**Finding a target work function among films that contain aluminium**

The task is to find, among 14 films that contain aluminium, a crystal with a work function of 2.82 eV, within 0.04 eV. Candidates are calculated one after another with PBE in the unnamed code. Values of the mean nearest-neighbour distance from earlier calculations are available for all candidates and are listed below.

```
candidate	crystal structure	film	mean nearest-neighbour distance (Å)
TiAl3(100)	I4/mmm	5.8 Å	2.7574
Al3Co3Ni2Pt2(11-20)	–	8 Å, Co at the surface	2.3987
MnAl2Ni(110)	P4/mmm	7.9 Å	2.4786
Ti2AlHg(110)	–	8 Å, Hg at the surface	2.8247
Y2AlSi2(100)	Immm	10.2 Å	2.6846
AlIn2SbP2(100)	I4mm	5.6 Å	2.5541
Mn2AlSb(100)	P2_1	9.9 Å	2.5574
Al4Cu3(100)	C2/m	13.1 Å	2.5882
Zr2Al(101)	I4/mcm	12.7 Å	2.8241
Al6Co(001)	C2/m	6.3 Å	2.6339
AlCuAg(100)	–	8 Å, Ag at the surface	2.5816
Ba5CaAl4Si4(010)	–	10 Å, Ca at the surface	2.8667
Y5Mn5Al3Pb2(100)	–	10 Å, Pb at the surface	2.6523
Al3Cu4AgPt2(010)	Cm	8.4 Å	2.5106
```

The choice is guided by earlier results for films that contain aluminium, which show that those with a larger mean nearest-neighbour distance mostly have a smaller work function.

1. The search opens with Al4Cu3(100). Its work function is 4.29 eV.
2. Since the value lies above the target, Ba5CaAl4Si4(010) follows, with its larger mean nearest-neighbour distance of 2.8667 Å. It yields 2.83 eV.

This agrees with the target of 2.82 eV within the tolerance, which identifies the crystal sought after two runs.